To identify, among 10 crystals that contain tungsten, a crystal with a density of states near the Fermi level of 0.220 states/eV per atom to within 0.010 states/eV per atom, SCAN calculations in GPAW are carried out for one candidate after another. The geometries used here are those obtained from an earlier relaxation with PBEsol. The table below gives the mean atomic mass of each candidate, which is known in advance.

```
candidate,mean atomic mass (u)
AlGaW4C2 (P-6m2),107.0
HfNbWN3 (Imm2),82.9
WMo (Cmme),139.9
W2Mo (CdI2 type),154.5
TaW (Cmm2),182.4
NbW3 (P2/m),161.1
WMo3 (P2/m),117.9
AlWN2 (P-3m1),59.7
WSi2 (I4/mmm),80.0
WMo3 (Pmma),117.9
```

For crystals that contain tungsten, previous results indicate that the density of states near the Fermi level tends to be higher when the mean atomic mass is higher. This tendency informs which candidate is tried.

The first candidate is NbW3, whose density of states near the Fermi level comes out at 0.368 states/eV per atom. The next candidate, WMo3 (P2/m), has a lower mean atomic mass, namely 117.9 u, since the last result was too high. Its value is 0.521 states/eV per atom. Against expectation, WMo3 (P2/m) lies further from the target than before, which shows that the mean atomic mass alone does not decide the outcome. We proceed with the search. To lower the result, a candidate with a lower mean atomic mass is needed, and AlWN2 (59.7 u) is calculated next, giving 0.222 states/eV per atom. The result agrees with the target of 0.220 states/eV per atom to within the tolerance, so this crystal is the one required.